I sought the strain along a shortest lattice vector under uniaxial stress at which the band gap of As4Se3S3 (single layer) reaches 1.69 eV within 0.01 eV, using PBE calculations in GPAW. For the geometries, I used structures relaxed beforehand with a different method, PBEsol. Calculations can be carried out only at the following settings: 0, +1, +2 and +4 %.

The initial calculation at 0 % resulted in 1.63 eV. My first run, at an end of the range of settings, fell short of the target. With every remaining setting on one side of it, I continued with +2 % and obtained 1.73 eV. A linear estimate from the last two runs places the target near +1.2 %. I therefore ran at +1 %, the closest setting available, and obtained 1.68 eV. This is close enough to 1.69 eV to fall within the tolerance, so no further runs were needed.